Which of 15 crystals of three elements has an elastic constant C13 of 132.91 GPa, within 5.00 GPa? This is answered by calculating the elastic constant C13 of one candidate at a time, with r2SCAN in VASP 6.6.1. Previous calculations provide the volume per atom of each candidate. They are summarised in the table below.

| candidate | volume per atom (Å³) |
|---|---|
| MgHgS2 (P-4m2) | 24.247 |
| Mg4GeSn (P4/mmm) | 23.639 |
| SiGe2Sn (P-4m2) | 24.829 |
| Pb2SeS (R-3m) | 28.038 |
| InCuTe2 (I-42d) | 30.316 |
| SiGe2Pb (P-4m2) | 26.011 |
| KTlBr2 (P-3m1) | 36.752 |
| Co3PtSi4 (R3) | 11.482 |
| BaSiF6 (R-3m) | 12.993 |
| Al3As2P (I-4m2) | 22.040 |
| MgHgO2 (R-3m) | 13.357 |
| Si6SnPb (R3m) | 23.759 |
| AlAsO4 (I-4) | 16.365 |
| Sc2AlN3 (I4/mmm) | 10.548 |
| CuSbN2 (I-42d) | 13.332 |

Among crystals of three elements, earlier results suggest that the elastic constant C13 mostly falls as the volume per atom rises. The search uses this to choose the next candidate.

1. Si6SnPb is calculated first, with a result of 35.02 GPa.
2. Too low, so the next choice is Sc2AlN3, whose volume per atom is smaller (10.548 Å³). The result is 133.69 GPa.

This is the crystal that was looked for, found after two runs.